Which pressure puts the density of CaCN2 (R-3m) at 2.37 g/cm³, within 0.01 g/cm³? Calculations with PBE in VASP settle it. Runs are only available at 0, 2, 4, 6 and 8 GPa.

At 0 GPa the result is 2.24 g/cm³. Pressure raises the density. With the current value too low, that points to 4 GPa, and the run there gives 2.37 g/cm³. That is close enough, so the search stops after two runs.